**Selecting from crystals that contain scandium by effective hole mass**

Among 13 crystals that contain scandium, the search is for one with an effective hole mass of 1.1 mₑ within 0.1 mₑ, using optB88-vdW calculations in SIESTA 5.4.2, one candidate at a time.

The table below lists the band gap for each candidate, taken from earlier calculations.

```
candidate	band gap (eV)
LiScO2 (P4_12_12)	4.304
Sc2InN3 (P-3m1)	1.073
ScTi2AuO6 (I-42m)	0.701
Sc2Ge2Se5 (P-3m1)	1.028
La2ScInO6 (R3)	4.018
Sc3AlN4 (Imm2)	0.942
LiScO2 (P6_3/mmc)	3.828
ScGaIn2O6 (R3)	2.134
BaSc2B2O7 (R32)	4.122
YScAlN3 (P3m1)	0.421
ScTi2AgO6 (I-42m)	1.535
LiLu4ScS8 (F-43m)	1.924
LaScO3 (R-3c)	4.017
```

For crystals that contain scandium, earlier results point to a link: a larger band gap usually comes with a larger effective hole mass. The search uses this as a guide.

The first candidate is Sc2InN3, with an effective hole mass of 0.4 mₑ.

This is too low, so a crystal with a larger band gap is next: LiLu4ScS8, with 1.924 eV. It gives 0.7 mₑ.

Since the result is below the target, the next candidate has a larger band gap. The choice is LiScO2 (P6_3/mmc) (3.828 eV), which gives 1.1 mₑ.

Here the search stops, since this crystal meets the target within the tolerance.